The task is set for ZnCdCl4 (single layer). At which biaxial strain in its plane does its band gap come to 3.88 eV, within 0.01 eV? Calculations with PBE in FLEUR MaX-R8.1 are used to answer this. Runs are possible only at 0, +1.2, +2.4 and +3.6 %.

At 0 %, a first value of 4.02 eV is obtained. Too high a value was returned by the first run. That run had been made at an extreme setting. For this reason the remaining candidates all lie on one side, and +1.2 % is taken next. The result is 3.96 eV. From a linear estimate, the target is expected near +2.8 %. So +2.4 % is used, as the closest setting. The result is 3.88 eV. The target of 3.88 eV is therefore reached within the tolerance. The search stops here.